## Screening of crystals that contain aluminium for a target formation energy

Among 13 crystals that contain aluminium, a crystal with a formation energy of -0.7245 eV/atom (tolerance 0.0500 eV/atom) is sought. Candidates are calculated one after the other with rev-vdW-DF2 using CP2K.

Known values of the mean atomic mass are given for all candidates in the following table.

| candidate | mean atomic mass (u) |
|---|---|
| SrAl2Te4 (I422) | 93.14 |
| Nb3Al3N8 (Pm) | 33.69 |
| Al2W3Mo3 (R32) | 111.67 |
| ScAl4GaN6 (Cm) | 25.55 |
| Al3BN4 (P-43m) | 18.47 |
| TiNbAlC (P-6m2) | 44.94 |
| Al2TeSe2 (R3m) | 67.90 |
| Al2B2SbN3 (P-6m2) | 29.92 |
| Al3GaInSb5 (Cm) | 87.43 |
| TaAlSe4 (P-6m2) | 87.30 |
| Al7Sb3As4 (R3m) | 60.99 |
| YSc3Al2N6 (Cm) | 30.15 |
| Al5InN6 (P3m1) | 27.81 |

Earlier results for crystals that contain aluminium show that a higher mean atomic mass mostly goes with a higher formation energy. This is used to guide the choice of candidates. Starting with TaAlSe4, the result is -0.5903 eV/atom. Since the result is too high, a lower mean atomic mass is required. The candidate Al2TeSe2 (67.90 u) gives -0.6340 eV/atom. A straight line through the last two results puts the target at a mean atomic mass of about 27.72 u. Of the candidates left, Al5InN6 comes nearest, at 27.81 u. It gives -1.2975 eV/atom. By a straight line through the last two points, the target lies near a mean atomic mass of 62.43 u. Al7Sb3As4, with 60.99 u, comes closest and gives -0.3541 eV/atom. A straight line through the last two results puts the target at a mean atomic mass of about 47.96 u. Of the remaining candidates, TiNbAlC comes nearest (44.94 u) and gives -0.7123 eV/atom. The search is ended here, since this crystal is the one sought. It was found after five runs.